For ScSb (rock salt), the pressure is sought at which the lattice parameter a comes to 5.7511 Å (within 0.0070 Å). The runs use PBEsol in the unnamed plane-wave code. The accessible settings are limited to 0, 1.5, 3 and 6 GPa.

First run: 3 GPa, giving 5.7302 Å.

1.5 GPa is chosen next, because the value is too low and pressure usually shortens the lattice parameters. It gives 5.7657 Å. Result: no setting qualifies. The neighbours 1.5 GPa and 3 GPa bracket 5.7511 Å without reaching the tolerance. 1.5 GPa is nearer, with 5.7657 Å. On a straight line between them, 5.7511 Å is reached at about 2.1 GPa.